The question here is which biaxial strain in the (0001) plane brings the phonon-limited electron mobility at 300 K normal to the strained plane of AlBAsN (R3m) to 482.34 cm²/(V s) within 3.00 cm²/(V s). It is answered with PBEsol calculations in Quantum ESPRESSO. For the mobility, the bands were fitted to HSE06 in VASP, and the electron–phonon couplings come from a GGA in Quantum ESPRESSO. At settings other than -3, -2, -1 and 0 %, no runs could be done.

At 0 %, the first calculation gives 431.76 cm²/(V s). With the first run at the limit of the range and its value too low, only the settings on the far side were left to try. -1 % came next and gave 458.63 cm²/(V s). From a straight line through the last two runs, the target should be reached near -1.9 %. The run at -2 %, the nearest available setting, gives 480.69 cm²/(V s). The difference from the target is within the tolerance, and the search was complete after three runs.